Which of 10 crystals that contain zinc has a minimum direct gap of 3.159 eV, within 0.070 eV? The minimum direct gap is calculated with HSE06 in VASP, one candidate at a time. Before these calculations, the structures had been relaxed with r2SCAN.

The mean atomic mass of the candidates, known in advance, is listed below.

| candidate | structure | mean atomic mass (u) |
|---|---|---|
| Zn6SeS5 | P3m1 | 53 |
| ZnCd4Te5 | R3m | 115 |
| Zn2GaAgSe4 | I-42m | 78 |
| Mg2Zn2CdS5 | I-4m2 | 45 |
| InGaZnO4 | Imma | 45 |
| ZnGeO2 | Cmmm | 43 |
| Zn2AgBO4 | I-42m | 39 |
| MgZn2CdS4 | Cm | 49 |
| Zn8Te7Se | Pmm2 | 93 |
| Zn2CdHg3Se6 | P3m1 | 110 |

The search is guided by a trend seen in earlier results for crystals that contain zinc: where the mean atomic mass is higher, the minimum direct gap is mostly smaller.

First comes Zn8Te7Se. Its minimum direct gap is 1.949 eV. Too low, so the search moves to a lower mean atomic mass. The choice is Zn6SeS5, with 53 u, which gives 2.779 eV. This is too low, so the next candidate has a lower mean atomic mass: ZnGeO2, at 43 u. It gives 1.770 eV. The rule of thumb fails for ZnGeO2, whose result moved away from the target. The mean atomic mass does not settle the matter alone. Since the value lies below the target, Zn2AgBO4 is chosen next for its lower mean atomic mass of 39 u. It yields 3.092 eV. Its result meets the target of 3.159 eV within the tolerance, and the search among the crystals ends.